The question is which of 11 crystals of four elements has a band gap of 3.73 eV, within 0.10 eV. The band gap is calculated with HSE06 in VASP, one candidate at a time. From earlier calculations, the volume per atom of each candidate is already known:

```
candidate           volume per atom (Å³)
Ba4BiPSe (I4mm)                   43.875
Cd5HgSe2S4 (P3m1)                 26.810
GaAgHg2Te4 (I-42m)                33.076
AlGaTeS2 (Cc)                     25.949
AlGaIn2Te4 (I-42m)                30.801
BaNaVF6 (P312)                    16.575
Ba2BiPO6 (Fm-3m)                  13.419
ScAlGa2O6 (R3)                     9.882
CdAu2SnS4 (I-42m)                 24.186
Na4P3C4N (Pmm2)                   20.916
Zn3Hg2Se4S (R3m)                  24.907
```

Earlier results for crystals of four elements show that those with a larger volume per atom mostly have a smaller band gap, which helps guide the choice. First up is Zn3Hg2Se4S, which gives 0.93 eV. The value falls short, so the choice falls on ScAlGa2O6, which has a smaller volume per atom of 9.882 Å³. It gives 5.58 eV. From a linear estimate, the target should be near a volume per atom of 15.860 Å³. Among the remaining crystals, BaNaVF6 (16.575 Å³) is closest and gives 3.72 eV. It falls within the tolerance, so the crystal has been found.